The task is to find, among 13 crystals that contain titanium, one with a density of states near the Fermi level of 0.252 states/eV per atom ± 0.020 states/eV per atom. Candidates are calculated one after another with LDA in VASP. The volume per atom of each candidate is known from earlier calculations and is listed in the table below.

| candidate | structure | volume per atom (Å³) |
|---|---|---|
| TiTaN2 | P4/mmm | 9.786 |
| TiNb2CN2 | P3m1 | 10.295 |
| TiVSi4 | Amm2 | 13.088 |
| TiTa3C4 | P3m1 | 13.317 |
| Ti3N2 | R-3m | 10.692 |
| TiAl2Ni | P4/mmm | 13.345 |
| TiMo3 | P2/m | 14.965 |
| Ti3InN4 | Pm-3m | 9.980 |
| TiVPb2O6 | P4/mmm | 11.440 |
| HfTiPd2O6 | R3 | 11.151 |
| ScTi6W | P-6m2 | 16.447 |
| Ti2Pd3MoGe3 | Amm2 | 14.799 |
| TiMoN2 | P-3m1 | 9.447 |

Among crystals that contain titanium, a larger volume per atom has mostly gone together with a higher density of states near the Fermi level in earlier results. The search uses this as a guide. Starting with TiAl2Ni, the calculated density of states near the Fermi level is 0.502 states/eV per atom. Because the last result exceeds the target, HfTiPd2O6 is taken next for its smaller volume per atom of 11.151 Å³. Its result is 0.509 states/eV per atom. HfTiPd2O6 takes the value further from the target, not closer, which shows that the volume per atom is only part of the picture. The search carries on. Because the last result exceeds the target, TiMoN2 is taken next for its smaller volume per atom of 9.447 Å³. Its result is 0.262 states/eV per atom. With this the search is complete. This crystal meets the target of 0.252 states/eV per atom within the tolerance.